In this search, the setting that changes is the shear strain between [001] and [010], and the goal is a mean nearest-neighbour distance of 2.4474 Å for TiSi (Pnma), within 0.0020 Å. All runs use PET-OMat-S in UPET. It helps to keep in mind that the calculations cover just 0, +2.25, +4.5 and +6.75 %, and nothing beyond these settings.

The search opens at +2.25 %, with a result of 2.4782 Å. That is too high, and a single run does not show which way to move, so a second run is made at 0 %. It gives 2.4878 Å.

The result went in the wrong direction, so the search switches to the other side, at +4.5 %, which gives 2.4640 Å. A linear estimate from the last two runs puts the target near +7.6 %. The nearest setting we can use is +6.75 %, and it yields 2.4482 Å. With this, the target of 2.4474 Å is met within the tolerance, and no further runs are needed.